We seek the biaxial strain in the (001) plane at which ZrHf2SiO8 (I-4m2) has a minimum direct gap of 4.214 eV. A deviation of 0.005 eV is accepted. The minimum direct gap is calculated with rev-vdW-DF2, using CP2K. The crystal structures had been relaxed beforehand with PBEsol. Calculations are available only at the following settings: -1.5, -0.75, 0, +0.75 and +1.5 %.

A first calculation at 0 % yields 4.242 eV.
The value is above the target. The direction to move is not yet known, so we try -0.75 %. The result is 4.216 eV.
The result is close enough to 4.214 eV. The search is complete after two runs.